### Solution: tuning the strain normal to the plane of Hf8C3N3 (C2/m) through the biaxial strain in the (001) plane

The task is to find the biaxial strain in the (001) plane that brings the strain normal to the plane of Hf8C3N3 (C2/m) to 1.64 % within 0.20 %. I use r2SCAN in VASP for each run. The settings available to me are -2, -1, +1 and +2 %, and nothing in between.

I start at +2 %, which gives -1.43 %. +1 % is the next setting I try, because the value is too low and a crystal that is stretched in a plane usually gets thinner across it. It yields -0.77 %. From the last two points, a straight line gives roughly -2.7 %. The closest setting I can use is -2 %, and it gives 1.73 %. This is within the tolerance, so the search ends here after three runs.